**Which of the crystals of four elements has the mean nearest-neighbour distance we want**

We're looking through 15 crystals of four elements for a mean nearest-neighbour distance of 2.8082 Å, with a tolerance of 0.0200 Å. The mean nearest-neighbour distance of each candidate is calculated with PBE+D3(BJ) in GPAW as we go.

The table gives the mean atomic mass for all the candidates, known beforehand.

```
candidate    structure  mean atomic mass (u)
SiSnTe2S2           Pm                 77.69
Al8Te2Se5S        P3m1                 56.12
W2Mo2Te3Se5       P3m1                111.44
ReMoSe2S2           Cm                 84.04
TaMo3Te3Se5         Pm                103.87
BiSbTe2Se       P2_1/m                132.98
NbVTeS3           P3m1                 61.27
ReSn3Se2S6        P3m1                 74.39
ZrMoTeO8          P3m1                 40.25
GaInCu2Te4         I-4                102.75
Bi4TeSeS4           Cm                117.07
ZrMoPBr           Pmm2                 74.51
SbAsTe2Se          R3m                106.17
ZrWTe2Se2         P2/m                114.70
TiReW2S8          P3m1                 71.52
```

Going by earlier results for crystals of four elements, those whose mean atomic mass is higher mostly have a mean nearest-neighbour distance that is larger. That steers the next pick.

1. We start with TiReW2S8, whose mean nearest-neighbour distance comes out as 2.4030 Å.
2. This undershoots. The search turns to W2Mo2Te3Se5, whose mean atomic mass is higher at 111.44 u. The result is 2.5807 Å.
3. The result lies below the target. The next candidate therefore has a higher mean atomic mass, namely BiSbTe2Se at 132.98 u, and gives 2.9845 Å.
4. Drawing a straight line through these two points, the target falls near a mean atomic mass of 123.58 u. Closest among the remaining crystals is Bi4TeSeS4 (117.07 u), which gives 2.8125 Å.

So this is the crystal we were looking for.